# Selecting one of the crystals that contain iron by its volume per atom

The aim of this search is a volume per atom of 13.2 Å³ within 0.2 Å³ among 12 crystals that contain iron. The volume per atom of each candidate was calculated individually with PET-OMat-S in UPET 0.3.1. The table below gives the known mean atomic mass for every candidate.

| candidate | structure | mean atomic mass (u) |
|---|---|---|
| GaFe2Co3 | P4/mmm | 59.70 |
| FeW3 | Fm-3m | 151.84 |
| FeCo2SnB | P4/mmm | 60.65 |
| Li2FeCo3O8 | R3m | 26.75 |
| Fe5NiGeSn | Amm2 | 66.16 |
| FeCoSb4 | P2/m | 100.30 |
| DyFe2Si2 | I4/mmm | 66.07 |
| MnFeCo2Ni2Pt2 | Pmmm | 92.02 |
| Mn6FeNi7 | P4/mmm | 56.88 |
| Fe3CoNi2 | C2/m | 57.31 |
| AlFe6AsN2 | I-42m | 46.50 |
| Fe2Ni | antifluorite | 56.79 |

For crystals that contain iron, earlier calculations show that the volume per atom mostly rises with the mean atomic mass: a higher mean atomic mass usually comes with a larger volume per atom. This guided my choice.

For the first candidate, Fe3CoNi2, the calculation gives 11.2 Å³.

To raise the result, I turned to MnFeCo2Ni2Pt2, which has a higher mean atomic mass of 92.02 u. Its result is 12.5 Å³.

The last two results, joined by a straight line, point to a mean atomic mass of about 110.71 u. Among those left, FeCoSb4 is closest, at 100.30 u. It yields 20.4 Å³.

The closest value I obtained was 12.5 Å³, for MnFeCo2Ni2Pt2. Taken together with the rule used to guide the search, the results so far place the mean atomic mass of the wanted crystal between 92.02 u and 100.30 u. Because none of the remaining untried candidates lies in that window, the search ends here without a match.